## Finding a target lattice parameter a for SrCa5Li3Pt3 (Cm) by varying the pressure

We want to find the pressure at which SrCa5Li3Pt3 (Cm) has a lattice parameter a of 7.3505 Å, allowing 0.0050 Å either way. Each run is a calculation with r2SCAN in the unnamed code. Runs are available at 0, 0.5, 1 and 2 GPa and at no other settings.

A first calculation at 0 GPa yields 7.4058 Å. The value so far is too high. We know that pressure usually shortens the lattice parameters, so the next setting to try is 1 GPa. It gives 7.3499 Å. This lies within the tolerance, so we are done.